## Selecting among films that contain gallium by electron affinity

Among 15 films that contain gallium, we want the one whose electron affinity lies within 0.04 eV of 3.71 eV. We calculate the electron affinity for one candidate at a time with PBE, using VASP 6.6.1.

For each candidate we already have the band gap from previous calculations, as listed here:

\begin{tabular}{lrrr}
\hline
candidate & crystal structure & film & band gap (eV) \\
\hline
GaBAs2(11-20) & R3m & 7.5 Å & 0.65 \\
GaInAsP(100) & Pmn2\_1 & 8.3 Å & 1.24 \\
ScGaO3(11-20) & R-3 & 10.4 Å & 3.06 \\
Al2GaAsP2(11-20) & P3m1 & 3.9 Å & 2.03 \\
AlGa2N3(010) & Imm2 & 4.8 Å & 1.24 \\
Al3Ga2Sb2As3(010) & Cm & 8.4 Å & 0.98 \\
GaP(110) & zinc blende & 13.6 Å & 1.03 \\
LiGaS2(110) & I-42d & 8.0 Å & 2.76 \\
AlGaCu2O4(11-20) & P-3m1 & 4.4 Å & 0.83 \\
Ga4InSb2As3(010) & Imm2 & 4.3 Å & 0.53 \\
Ga3AsPN(11-20) & P3m1 & 3.7 Å & 2.19 \\
GaAgSe2(110) & I-42d & 8.6 Å & 1.31 \\
GaIn2Sb2As(11-20) & P3m1 & 4.5 Å & 1.15 \\
Al5Ga3B2N10(11-20) & – & 8 Å, B at the surface & 2.09 \\
Al2Ga3Sb3As2(11-20) & R3m & 6.4 Å & 0.20 \\
\hline
\end{tabular}

For films that contain gallium, previous results indicate that the electron affinity mostly falls as the band gap rises: a larger band gap tends to mean a smaller electron affinity. The choice of candidate follows this trend.

Starting with GaAgSe2(110), we obtain 4.36 eV. Too high. We move to a crystal with a larger band gap, namely ScGaO3(11-20) (3.06 eV), which gives 3.50 eV. According to a straight line through the two most recent results, the target corresponds to a band gap of about 2.63 eV. The candidate closest to this value is LiGaS2(110), with 2.76 eV, and it produces 3.58 eV. The last two results, joined by a straight line, indicate a band gap of about 2.27 eV. The next candidate is therefore Ga3AsPN(11-20), whose band gap of 2.19 eV is closest, and the calculation gives 3.43 eV. Ga3AsPN(11-20) did not follow the rule of thumb and moved the result away from the target. We continue, keeping in mind that band gap is not the whole story. To bring the value up toward the target, we try a smaller band gap. Al2GaAsP2(11-20), at 2.03 eV, gives 3.71 eV. That meets the requirement, and this crystal is the one the search was after. The search took five runs.